**Which share of Se replaced by S gives Zn2TeSe (P3m1) the lattice parameter c I want**

I wanted the share of Se replaced by S at which Zn2TeSe (P3m1) has a lattice parameter c of 6.74 Å, to within 0.01 Å. To find it, I ran Stillinger-Weber in LAMMPS 22 Jul 2025. I have 0, 33.3, 66.7 and 100 % to choose from when setting up runs, and nothing in between.

Starting at 0 %, I get 6.85 Å. Since the starting setting was already an extreme one and the result was too high, I could only move in one direction. The next run, with 66.7 %, gives 6.74 Å. This lies within the tolerance, which ends the search after two runs.